Calculations with HSE06@PBE in GPAW 26.7.0 were run one candidate at a time to find which of 9 crystals that contain nitrogen had a band gap of 1.665 eV, within 0.100 eV. The crystal structures had been relaxed beforehand with PBE. The known mean atomic mass of each candidate is given below.

```
candidate,structure,mean atomic mass (u)
Ga3InN4,P-6m2,48
Al5InN6,Pm,28
AlIn2BN4,P3m1,40
Al2GaN3,Cm,28
YAl2In3N6,Cm,48
YGaN2,R-3m,47
AlBN2,P-4m2,16
AlGaBN3,C222_1,25
Si3N4,I-43d,20
```

The choice of the next candidate followed earlier results for crystals that contain nitrogen, in which a higher mean atomic mass was mostly accompanied by a smaller band gap.

AlGaBN3 was taken first, and its band gap came out at 4.243 eV. Since the value was too high, the next candidate had a higher mean atomic mass. This was Ga3InN4, with a mean atomic mass of 48 u, and it gave 1.705 eV. The search ended with Ga3InN4, whose result of 1.705 eV met the target. It had taken two runs.